Finding a crystal with a chosen Debye temperature among crystals that contain tellurium

Task: among 11 crystals that contain tellurium, find one with a Debye temperature of 195.09 K, within 5.00 K. I compute one candidate at a time, using Stillinger-Weber in LAMMPS.

The mean nearest-neighbour distance of every candidate is already known from earlier calculations. I list them here.

| candidate | structure | mean nearest-neighbour distance (Å) |
|---|---|---|
| Zn4Hg5Te6S3 | P1 | 2.558 |
| Cd8Te6SeS | F-43m | 2.681 |
| Cd2TeS | P3m1 | 2.599 |
| ZnCdTe2 | Pmc2_1 | 2.685 |
| Hg6TeSe4S | P3m1 | 2.624 |
| Cd4Hg2Te4SeS | C2 | 2.687 |
| Zn10TeSe8S | Cm | 2.444 |
| ZnCd4Te3Se2 | R3m | 2.642 |
| ZnHg5Te6 | P31m | 2.734 |
| Zn5CdTeS5 | P3m1 | 2.391 |
| Zn3Cd2Te3Se2 | Cm | 2.557 |

For crystals that contain tellurium, I know from earlier results that the Debye temperature is mostly lower when the mean nearest-neighbour distance is larger. I pick candidates accordingly.

First candidate: ZnHg5Te6. Result: 147.05 K. That is below the target. Next is ZnCd4Te3Se2, with a smaller mean nearest-neighbour distance of 2.642 Å. Result: 217.84 K. The last two results, joined by a straight line, point to a mean nearest-neighbour distance of about 2.672 Å. I pick Cd8Te6SeS, at 2.681 Å, and get 207.14 K. Linear estimate: the target lies near a mean nearest-neighbour distance of 2.725 Å. The closest remaining candidate is Cd4Hg2Te4SeS (2.687 Å), which gives 187.84 K. Too low a result was obtained, and the next candidate, ZnCdTe2, was picked for its smaller mean nearest-neighbour distance of 2.685 Å. Its result is 197.24 K. That matches 195.09 K, so the search ends here.